Candidates from 14 crystals that contain sulfur are calculated one by one with SevenNet-0+D3(BJ) in SevenNet until one has a density of 2.1 g/cm³ within 0.2 g/cm³.

The mean atomic mass of each candidate is already known:

| candidate | structure | mean atomic mass (u) |
|---|---|---|
| Cu2HgGeS4 | I-42m | 66.1 |
| W3MoS8 | R3m | 75.3 |
| HgS | zinc blende | 116.3 |
| ZrSi3S8 | P-3m1 | 36.0 |
| Zr2HfTiS8 | I-42m | 55.4 |
| W2Se3S | Cm | 106.1 |
| CuBSeS | I2_12_12_1 | 46.3 |
| Sb4Se3S3 | Pmn2_1 | 82.0 |
| Ba2S3 | I4_1md | 74.2 |
| ZrHf3S8 | P-42m | 73.6 |
| MgS | zinc blende | 28.2 |
| SbAsTe2S | R3m | 96.8 |
| Ba2HfS4 | I4/mmm | 83.1 |
| Ba2Hf2S3O3 | Fmmm | 77.6 |

Previous results for crystals that contain sulfur link a higher mean atomic mass mostly to a higher density, and the choice is based on this.

We start with W2Se3S, whose density comes out as 9.0 g/cm³. Being too high, the result calls for a lower mean atomic mass. MgS, with 28.2 u, gives 2.1 g/cm³. This crystal matches the target of 2.1 g/cm³ within tolerance and is the one sought, found after two runs.